This section finds, by PBE calculations in GPAW, the biaxial strain in the (001) plane at which the band gap of CoNiF4 (Cmmm) comes within 0.02 eV of 0.45 eV. Calculations are available only at 0, +1.2, +2.4 and +3.6 %.

The search begins at +3.6 % with a result of 0.32 eV. Run 1 was placed at a boundary setting and returned a value below the target. All remaining candidates lie on one side of it. The next run, at +1.2 %, returned 0.49 eV. The target lies between the results at +1.2 % and +3.6 %, so the next run is at +2.4 %, between the two. It gives 0.40 eV. No available setting reaches 0.45 eV within the tolerance. The two results that enclose it come from the neighbouring settings +1.2 % and +2.4 %. +1.2 % is the closer one, with 0.49 eV. Linear interpolation places the target at about +1.7 %.